Which of 11 crystals that contain gallium has an effective electron mass of 0.38 mₑ, within 0.01 mₑ? The effective electron mass is calculated for one candidate at a time with PBE+D3 in SIESTA.

Values of the band gap are already available for all candidates from earlier calculations and are summarized in the following table.

```
candidate    structure  band gap (eV)
AlGa2InO6           R3            2.3
Al2GaInSiO8         Cm            2.3
Ga5AsP4            I-4            1.4
LiGaTe2          I-42d            1.7
Ga2SeS          P6_3mc            1.0
GaN           wurtzite            1.8
CsRb3Ga4S8          C2            3.0
AlGa5As6            Cm            0.5
Ga2In3AsP4         R3m            0.4
Zn2GaAgO4         P2/m            0.6
Lu2AlGaO6           R3            4.1
```

The choice of the next candidate follows a tendency seen in earlier results for crystals that contain gallium, where a larger band gap mostly goes with a larger effective electron mass.

We start with Ga5AsP4, which gives 0.09 mₑ. With the result below the target, we continue with Lu2AlGaO6, whose band gap is larger at 4.1 eV. It gives 0.38 mₑ. The search thus ends with this crystal, which meets the target within the tolerance.